**Searching crystals that contain gallium for a target mean nearest-neighbour distance**

The question is which of 12 crystals that contain gallium has a mean nearest-neighbour distance of 2.6367 Å, within 0.0300 Å. The mean nearest-neighbour distance is calculated with LDA in ABINIT, one candidate at a time. Each candidate has a known mean atomic mass. These values are listed here.

```
candidate,structure,mean atomic mass (u)
GaAlN2,P-4m2,31
AlGa3O6,R3,33
Ga2CdS4,I-4,54
GaIn3N4,P-4m2,59
GaInSb2,P3m1,107
CaGa2,R-3m,60
GaIn3N4,P3m1,59
Li4Al3GaC4,P-43m,19
GaIn3Sb4,P-43m,113
ScAl2Ga3N6,P31m,33
ScGa5N6,P3m1,40
GaSb,zinc blende,96
```

Candidates are chosen with one trend in mind. In earlier results for crystals that contain gallium, those with a higher mean atomic mass mostly show a larger mean nearest-neighbour distance.

1. The first candidate is GaIn3N4 (P-4m2). Its mean nearest-neighbour distance comes out as 2.0671 Å.
2. This lies below the target. Next is GaIn3Sb4, whose mean atomic mass is higher, at 113 u. Its result is 2.7005 Å.
3. By a straight line through the last two results, the target lies near a mean atomic mass of 108 u. The next candidate is GaInSb2, with 107 u. It gives 2.6683 Å.
4. The last two results, joined by a straight line, suggest a mean atomic mass of about 101 u. GaSb is nearest among those left, at 96 u. It gives 2.6176 Å.

This matches the target of 2.6367 Å within the tolerance. The search ends with this crystal.